**Candidates for a given minimum direct gap among crystals that contain lithium**

It is to be found which of 10 crystals that contain lithium reaches a minimum direct gap of 3.36 eV to within 0.10 eV. For this, RPBE calculations in GPAW are run on one candidate at a time. Prior to these calculations, all structures were relaxed with PBE.

The table below lists the known mean atomic mass of each candidate.

| candidate | structure | mean atomic mass (u) |
|---|---|---|
| Li2TaNbO6 | Fm-3m | 38.4 |
| Li2TaSbO6 | R-3 | 41.3 |
| Li2TaNbO6 | R3 | 38.4 |
| Li2ClF | P3m1 | 17.1 |
| Li2Al2SiGe3O12 | P1 | 25.3 |
| LiInS2 | R3m | 46.5 |
| Li2In2SiGe3O12 | P1 | 34.1 |
| Li2Ga2SiGe3O12 | P1 | 29.6 |
| Li6Br3N | I4/m | 29.5 |
| Li2TaNbSe6 | R3 | 76.2 |

The selection is guided by a trend seen in earlier results for crystals that contain lithium: where the mean atomic mass is higher, the minimum direct gap is mostly smaller.

A first calculation was made for Li2In2SiGe3O12, giving 3.03 eV.

Since the result was too low, Li2Ga2SiGe3O12 was chosen next for its lower mean atomic mass of 29.6 u. A value of 3.30 eV was obtained.

This is the crystal that was looked for, and no further candidates are examined. In total, two runs were required.